For ScGa3N4 (P-6m2), the pressure is varied until the calculated band gap equals 1.401 eV within 0.020 eV. All runs use r2SCAN in VASP 6.6.1. All crystal structures had been relaxed with PBE before the present calculations were made. Calculations are available only at the following settings: 0, 1.5, 3, 4.5 and 6 GPa.

A first calculation at 0 GPa yields 1.274 eV. The first run, at the extreme setting, fell short of the target. The search is thus confined to one side, and the next run, at 1.5 GPa, gives 1.359 eV. The previous step moved toward the target without reaching it. A run further on, at 4.5 GPa, yields 1.498 eV. A linear estimate from the last two runs places the target near 2.4 GPa. The run is therefore made at 3 GPa, the closest available setting, and gives 1.436 eV. The neighbouring settings 1.5 GPa and 3 GPa give results on either side of 1.401 eV, and both miss the tolerance. The best available setting is therefore 3 GPa, with 1.436 eV. On a straight line between the two results, the target corresponds to about 2.3 GPa.